**Selecting from crystals that contain tungsten by shear modulus**

Aim: among 16 crystals that contain tungsten, find one with a shear modulus of 203.3 GPa, within 5.0 GPa. Candidates are calculated one by one with PET-OMat-S in UPET 0.3.1. Earlier calculations give the following formation energy for the candidates.

```
candidate      structure  formation energy (eV/atom)
TaW2C3             P-6m2                      -0.228
VWSi3Ge             P4mm                      -0.281
Ta2Nb2WMoC3N3         Cm                      -0.586
WMoN2               Pmm2                      -0.314
Ta4Co2WMo         P4/mmm                      -0.097
HfW5N6             P-6m2                      -0.276
Co4Ni3W            P-4m2                       0.010
Ta3WN4             P-6m2                      -0.967
VW2Si6              C2/m                      -0.368
Ni5IrWMo            Amm2                      -0.101
Ta2WCN2            P-6m2                      -0.659
TiNi4W             F-43m                      -0.133
W3Si4Ge2            Fmm2                      -0.168
TaW7               P-4m2                       0.084
NbW3Si8             Immm                      -0.364
V2W3                C2/m                      -0.064
```

Earlier results for crystals that contain tungsten show that a higher formation energy mostly goes with a lower shear modulus. This guides the choice of the next candidate.

First run on TiNi4W: 95.7 GPa. A lower formation energy should raise the result. Candidate Ta2WCN2 (-0.659 eV/atom) gives 192.5 GPa. Since the value is below the target, Ta3WN4 follows, with its lower formation energy of -0.967 eV/atom. It gives 203.4 GPa. This crystal is the one sought. Search complete.